The goal is a minimum direct gap of 4.67 eV for Si3N4 (P31c), within 0.01 eV. The setting varied is the shear strain between [11-20] and [0001]. Calculations use PBE in VASP. Runs are possible only at the following settings: 0, +1.5, +3 and +4.5 %.

The search starts at 0 %. The result is 4.72 eV. With +1.5 %, the second run gives 4.70 eV. It is chosen because the first run, made at the end of the range, gave a value that is too high. Only one side of the range was left to search.

The last step went in the right direction but not far enough. The next run goes further, to +3 %. It gives 4.67 eV. The result matches the target of 4.67 eV within the tolerance. No further runs are needed.